Calculations with LAK in VASP are used to search 13 crystals of space group P3m1 for one with an effective electron mass of 1.263 mₑ, within 0.050 mₑ. Only one candidate is calculated at a time. The crystal structures had been relaxed with PBE before these calculations were made.

The table below lists the band gap of the candidates, taken from earlier calculations.

```
candidate   band gap (eV)
Al5GaIn2N8          1.554
LaLu2ScO6           4.146
InAgPCl             1.524
SnPb2Se2S           0.686
LaLuO3              4.765
Si5PbC6             0.759
MgZn2SeS2           2.648
Si3Sn2C5            1.675
Al2GaSb2As          0.709
Be2CdHgSe4          1.277
LaY2ScO6            4.066
LiYTeSe             1.540
Cd3Sn3Se5S          0.657
```

The selection is guided by earlier results for crystals of space group P3m1, in which a larger band gap mostly accompanies a larger effective electron mass.

The first candidate chosen is Si3Sn2C5. Its effective electron mass is calculated as 0.414 mₑ. As the result is too low, LaY2ScO6 is taken next, its band gap of 4.066 eV being larger. The calculation gives 1.293 mₑ. This result is within the tolerance of the target, so the search among the crystals is complete.